### Finding the pressure that gives Sn3SeS5 (P3m1) a chosen density

At which pressure does the density of Sn3SeS5 (P3m1) reach 5.08 g/cm³, within 0.01 g/cm³? This is answered by calculations with LDA in CP2K. Within this protocol, a run can be made at each of 0, 0.5, 1 and 1.5 GPa, and at no setting outside this list.

Run 1 is made at 0 GPa. It gives 5.01 g/cm³. The present result is too low, and pressure raises the density. This points to 1 GPa as the next setting. There the value comes out at 5.14 g/cm³. A linear estimate from the last two points puts the target near 0.54 GPa, so the run is made at 0.5 GPa, the closest setting available, and gives 5.08 g/cm³. With this the target of 5.08 g/cm³ is met within the tolerance, and the search is complete.